# Finding the pressure that gives Sr2ZrTiO6 (P4/mmm) a chosen lattice parameter c

Calculations with PET-MAD-S 1.6 in UPET are used to find out at which pressure the lattice parameter c of Sr2ZrTiO6 (P4/mmm) equals 7.989 Å, within 0.004 Å. Only the following settings are available for runs: 0, 2, 4 and 6 GPa.

The run at 0 GPa comes first and gives 8.022 Å.

Because pressure usually shortens the lattice parameters, a result that is too high points toward 2 GPa. Running at 2 GPa, we obtain 7.991 Å.

Since this is within the tolerance, the search is finished after two runs.